Among 11 crystals that contain cobalt, we search for one with a volume per atom of 11.9 Å³ within 0.4 Å³, calculating each candidate separately with PBE+U in VASP.

For every candidate, the mean atomic mass is known beforehand, as shown below.

```
candidate     structure  mean atomic mass (u)
Sr6Co3NiO12          P1                 43.33
MnCoSi2O6          C2/c                 26.60
Na4Cr3CoO8         P2/m                 27.18
Y2CoOsO7           Imma                 49.00
Li3CoP2O8        P2_1/m                 19.26
Cs6FeCoO5            Cm                 76.33
LiTaCoO4         P4_322                 44.40
CsCoBO3      P2_12_12_1                 41.77
EuAl9Co2         P6/mmm                 42.72
VCo6O8             R-3m                 35.50
Cs2Co2As2O7          Cm                 49.66
```

The next candidate was chosen using a trend from earlier results for crystals that contain cobalt: a higher mean atomic mass mostly goes with a larger volume per atom.

We start with EuAl9Co2, which gives a volume per atom of 17.5 Å³. The result is above the target, so we choose a crystal with a lower mean atomic mass, namely MnCoSi2O6 (26.60 u). It gives 11.9 Å³. The result matches the target of 11.9 Å³ within the tolerance, so this crystal is the one sought.